We look for a minimum direct gap of 4.45 eV, within 0.20 eV, among 14 crystals of space group Pm. Each candidate is calculated in turn with r2SCAN in VASP. These values rest on structures relaxed earlier with PBEsol.

We already have the mean atomic mass for all candidates, as listed here.

| candidate | mean atomic mass (u) |
|---|---|
| ZrHfSn2O8 | 52.9 |
| Ti2SnPb3O9 | 65.3 |
| Si3Ge5 | 55.9 |
| Al4Ga4SbP7 | 45.3 |
| ScAlN2 | 25.0 |
| Cd4Te2SeS | 102.0 |
| AlIn3Sb2As2 | 95.6 |
| Si3Sn | 50.7 |
| Sr2SeSO6 | 38.2 |
| InSbTe2S | 104.8 |
| BaSrIn2As2 | 100.7 |
| Li2SeC2SN2 | 22.1 |
| Ge3SnTe4 | 105.9 |
| ZrSiGeN4 | 35.4 |

Among crystals of space group Pm, a higher mean atomic mass has mostly gone with a smaller minimum direct gap in earlier results. The search uses this to pick candidates.

1. First calculated: Ge3SnTe4, giving 0.20 eV.
2. Too low, so a lower mean atomic mass is wanted next. Li2SeC2SN2, with 22.1 u, gives 4.53 eV.

The result is within the tolerance. This is the crystal we were searching for.